**Search over biaxial strain in the (0001) plane for a target in-plane stress in Hf2Ti3C5 (R-3m)**

The target is an in-plane stress of −2.48 GPa for Hf2Ti3C5 (R-3m), with a tolerance of 0.50 GPa. We vary the biaxial strain in the (0001) plane and compute each setting with PBE in VASP. We restrict the calculations to the settings -1, -0.5, +0.5 and +1 %, since the setup admits no others.

We begin with a run at +0.5 %. It gives 2.56 GPa. The current value is too high. Since more stretching needs more tensile stress, the search moves to −1 %, which gives −5.44 GPa. The last two runs define a line that meets the target at roughly −0.44 %. We take the nearest setting, −0.5 %, and get −2.67 GPa. The value falls within the tolerance. We stop the search.